This search looks for a longitudinal speed of sound of 7.09 km/s, within 0.08 km/s, among 12 crystals of two elements. Each candidate is calculated in turn with SevenNet-0 in SevenNet 0.13.0.

The table gives the volume per atom of the candidates, taken from earlier calculations.

| candidate | structure | volume per atom (Å³) |
|---|---|---|
| Nb3Co | Pm-3n | 16.36 |
| CoPt7 | Fm-3m | 15.27 |
| CoCu | R-3m | 11.43 |
| CuSe | zinc blende | 20.85 |
| ZrV3 | Fm-3m | 15.77 |
| IrRu6 | P-3m1 | 14.08 |
| GaN | zinc blende | 11.74 |
| CdF2 | fluorite | 13.74 |
| GdCu | CsCl type | 21.60 |
| ZrMn2 | cubic Laves | 14.51 |
| Ag3W | Cu3Au type | 17.61 |
| V3Sb7 | Im-3m | 22.44 |

Previous results on crystals of two elements indicate that the longitudinal speed of sound is mostly lower where the volume per atom is larger. The search relies on this trend. We start with CoPt7, which gives 3.94 km/s. This falls short of the target. The next candidate has a smaller volume per atom. We choose GaN, with 11.74 Å³, which yields 7.08 km/s. It matches 7.09 km/s within the tolerance. The search ends after two runs.